# Tuning the minimum direct gap of AlP (zinc blende) by biaxial strain in the (001) plane

Target: a minimum direct gap of 3.066 eV for AlP (zinc blende), within 0.030 eV. I vary the biaxial strain in the (001) plane and calculate with TPSS, using VASP. The available settings are -1.5, 0, +1.5 and +3 %, and nothing in between.

At 0 % the result is 3.495 eV. Above the target. To find the direction, I add a run at +1.5 %. It gives 3.275 eV. From a straight line through the last two runs: about +2.9 %. Next run at +3 %, the closest I can use. Result: 3.063 eV. This is close enough to 3.066 eV. The search ends after three runs.